Finding the biaxial strain in the (0001) plane that gives Al4As3P (R3m) a chosen in-plane stress

We look for the biaxial strain in the (0001) plane at which Al4As3P (R3m) has an in-plane stress of -3.78 GPa, within 0.60 GPa, using PBEsol in Quantum ESPRESSO 7.5. Runs are possible only at the following settings: -3, -1.5, +1.5 and +3 %.

At +1.5 %, the first result is 2.36 GPa. Our value is too high. It is known that more stretching needs more tensile stress. Following that, we try -1.5 % and obtain -2.60 GPa. The step helped but did not go far enough. At -3 %, further along, the result is -5.42 GPa. Neither -3 % nor -1.5 % gives a result within the tolerance, although the target of -3.78 GPa lies between them and no setting lies between the two. Of these, -1.5 % is closest, with -2.60 GPa. Drawing a straight line between the two results, the target would be reached at about -2.1 %.